### Determination of the strain along [010] under uniaxial stress that gives Si2GeN4 (P2_1/m) a specified density

The task is to determine the strain along [010] under uniaxial stress at which the density of Si2GeN4 (P2_1/m) reaches 3.984 g/cm³, within 0.005 g/cm³. This is addressed by calculations with PET-OMAD-S+D3(BJ) in UPET. Only the following settings can be evaluated: -2, -1, 0, +1 and +2 %.

The search begins at −2 %, which gives 4.055 g/cm³.

With the result too high, the next setting is chosen on the side indicated by physics: stretching a crystal usually lowers its density. The run at 0 % returns 4.007 g/cm³.

A linear estimate from the last two runs places the target near +1.0 %. The run is therefore made at +1 %, the closest available setting, and gives 3.983 g/cm³.

The result is close enough to the target, and the search stops after three runs.